# Matching a wanted Young's modulus within crystals that contain scandium

Which of 15 crystals that contain scandium has a Young's modulus of 124.23 GPa, within 10.00 GPa? The Young's modulus is calculated with PET-OMat-S in UPET, one candidate at a time.

Earlier calculations give the following values of formation energy for the candidates:

\begin{tabular}{lrr}
\hline
candidate & structure & formation energy (eV/atom) \\
\hline
Y4Sc3AlN8 & P2/m & -1.674 \\
LiScCo4Se8 & F-43m & -0.541 \\
ScAl2Ga2N5 & C2/m & -0.868 \\
LaScAl2N4 & R-3m & -1.185 \\
Sc4GaN5 & I4/m & -1.550 \\
ScGa2In3N6 & Cm & -0.390 \\
Sc2InBN4 & P2/m & -0.867 \\
ScTiN2 & P-3m1 & -1.868 \\
Sc2Nb2AgAu & Cm & -0.121 \\
ScNbSn2 & Pmn2\_1 & -0.205 \\
Sc7InN8 & C2/m & -1.681 \\
ScAlCdAg & F-43m & -0.219 \\
ScAlCl6 & R-3 & -1.914 \\
Sc7GaN8 & P2/m & -1.713 \\
YScN2 & P4/mmm & -1.798 \\
\hline
\end{tabular}

The choice is guided by earlier results for crystals that contain scandium: where the formation energy is higher, the Young's modulus is mostly lower. The search starts with YScN2, whose Young's modulus comes out as 311.32 GPa. This is too high, so a crystal with a higher formation energy comes next: Sc2InBN4, with -0.867 eV/atom. It gives 122.46 GPa. The value falls inside the tolerance, so the search stops with this crystal.